Selecting among crystals that contain antimony by band gap

Which of 11 crystals that contain antimony has a band gap of 1.50 eV, within 0.10 eV? To answer this, the candidates are calculated one at a time with r2SCAN in VASP. The geometry of each crystal was relaxed beforehand, using PBEsol.

The candidates and their known values of mean atomic mass are shown below.

```
candidate   structure  mean atomic mass (u)
Al2SbP          P-4m2                 51.67
Sr2SbF         P4/mmm                 79.00
K2HfSb2S6         P-3                 62.96
Mo2SbS2        P2_1/m                 75.56
AlGa3InSb5         Pm                 95.98
Hf3Sb2S3        P-62m                109.40
Al4BSbAs4        Imm2                 54.02
Al5SbAs4        I-4m2                 55.64
K3Sb2Cl9         P321                 48.56
CaPbSb4O12      P-31m                 51.46
MgZnBiSbN4      I-4m2                 59.56
```

Among crystals that contain antimony, the mean atomic mass and the band gap mostly move in opposite directions. So a higher mean atomic mass points to a smaller band gap. This guides the next choice.

The search begins with Sr2SbF, which gives 0.28 eV.

This lies below the target. A crystal with a lower mean atomic mass is tried next: Al5SbAs4, at 55.64 u. The result is 1.45 eV.

This crystal is the one sought. The search took two runs.